Selecting one of the crystals of space group Fmm2 by its band gap

Among 16 crystals of space group Fmm2, we look for one with a band gap of 5.3 eV ± 0.2 eV. Candidates are calculated one by one with r2SCAN in GPAW.

From earlier calculations, the candidates have the following formation energies:

<table>
<tr><th>candidate</th><th>formation energy (eV/atom)</th></tr>
<tr><td>Hg2Pb2Te3Se</td><td>-0.2308</td></tr>
<tr><td>Mg2Pb2Te3Se</td><td>-0.6948</td></tr>
<tr><td>HfSi2SnO8</td><td>-2.6069</td></tr>
<tr><td>Al3Cu2Ru</td><td>-0.2100</td></tr>
<tr><td>Si2SnC</td><td>0.3980</td></tr>
<tr><td>Cs2SiCl3F3</td><td>-2.5808</td></tr>
<tr><td>ZrSi3O8</td><td>-3.0211</td></tr>
<tr><td>Ga4TeSeS2</td><td>-0.4441</td></tr>
<tr><td>ZnAg2GeSe2S2</td><td>-0.4134</td></tr>
<tr><td>Si3CO8</td><td>-2.3109</td></tr>
<tr><td>Ag3SBr</td><td>-0.2796</td></tr>
<tr><td>GaAgHg2Se2S2</td><td>-0.4240</td></tr>
<tr><td>Au2HgSnTe2S2</td><td>-0.1210</td></tr>
<tr><td>Si9Ge2Sn</td><td>0.1543</td></tr>
<tr><td>Cs2AgAuBr3Cl3</td><td>-1.2532</td></tr>
<tr><td>Cs4Si3Se3</td><td>-0.6057</td></tr>
</table>

Earlier results for crystals of space group Fmm2 show that those with a higher formation energy mostly have a smaller band gap. This guides the choice.

1. The first calculation, for Cs4Si3Se3, gives a band gap of 0.0 eV.
2. Since the value falls short of the target, we pick ZrSi3O8, with a lower formation energy of -3.0211 eV/atom. Its result is 5.4 eV.

This crystal is the match, and the search concludes.